Tuning the Fermi velocity of YSe (rock salt) by means of the pressure

For YSe (rock salt), we look for the pressure giving a Fermi velocity of 8.54 ×10⁵ m/s, accepting results within 0.01 ×10⁵ m/s. The calculations use PBE in CP2K 2026.2. Only the settings 0, 0.5, 1 and 1.5 GPa are available for runs in this workflow.

At 0 GPa, the initial run yields 8.42 ×10⁵ m/s. With the first run at the limit of the range giving too low a value, the remaining settings all lie on one side of it. Of these, 0.5 GPa is taken next. The result is 8.48 ×10⁵ m/s. Drawing a straight line through the two most recent points suggests about 1.00 GPa. The closest setting that can be used is 1 GPa, yielding 8.54 ×10⁵ m/s. This meets the target of 8.54 ×10⁵ m/s within the tolerance, which concludes the search.

A complete list of the runs, in chronological order, is given below.

```
pressure (GPa)  mean Fermi velocity (×10⁵ m/s)
0                                         8.42
0.5                                       8.48
1                                         8.54
```